### The mean nearest-neighbour distance of SiO2 (P6_222) as a function of strain along [11-20] under uniaxial stress: work so far

Using Vashishta in LAMMPS, we search for the strain along [11-20] under uniaxial stress that brings the mean nearest-neighbour distance of SiO2 (P6_222) to 1.5926 Å, accepting any result within 0.0004 Å. Only the settings -2, -1, 0, +1 and +2 % are available for runs.

Our first calculation was done at 0 %. It gives 1.5949 Å. Our current value was too high. Physics helps here: stretching a crystal usually moves its atoms apart. That fixes the side of the next setting, -2 %, and the run there gave 1.5891 Å. A straight line through the last two runs reaches the target at about -0.8 %. The nearest setting available is -1 %, and it gives 1.5925 Å. This lies close enough to the target value of 1.5926 Å, so no further runs are needed.

The following table gives every run from this report, listed in the order in which it was done.

<table>
<tr><th>strain (%)</th><th>mean nearest-neighbour distance (Å)</th></tr>
<tr><td>0</td><td>1.5949</td></tr>
<tr><td>-2</td><td>1.5891</td></tr>
<tr><td>-1</td><td>1.5925</td></tr>
</table>